At which biaxial strain in the (001) plane does the minimum direct gap of SiGe5N8 (I-4) reach 2.515 eV, within 0.030 eV? We answer this with LDA calculations in SIESTA. These calculations start from structures relaxed with PBEsol. The calculations can be set up for the following settings and no others: -2.4, -1.2, 0, +1.2 and +2.4 %.

We start at 0 % and obtain 2.448 eV. This is too low, and one run does not show which way to go. A second run at -2.4 % gives 2.704 eV. We now know the answer lies between -2.4 % and 0 %. At -1.2 % the result is 2.592 eV. The search ends without a setting inside the tolerance. The results for -1.2 % and 0 %, which are neighbours, enclose the target of 2.515 eV. Of these, 0 % comes closest with 2.448 eV. Drawing a straight line between them gives about -0.6 % for the target.

For reference, the runs described so far appear below in the order they were made.

| strain (%) | minimum direct gap (eV) |
|---|---|
| 0 | 2.448 |
| -2.4 | 2.704 |
| -1.2 | 2.592 |